Goal: find the share of Ga replaced by In at which Al2Ga3Sb4As (Imm2) has a band gap of 0.670 eV (±0.004 eV). All runs used r2SCAN in the unnamed plane-wave code. Runs are only available at 0, 33.3, 66.7, 83.3 and 100 %.

I started at 33.3 % and got 0.644 eV.

Too low, but one run can't show which way to move. A second run at 0 %: 0.667 eV. That is within the tolerance, so the search stops here.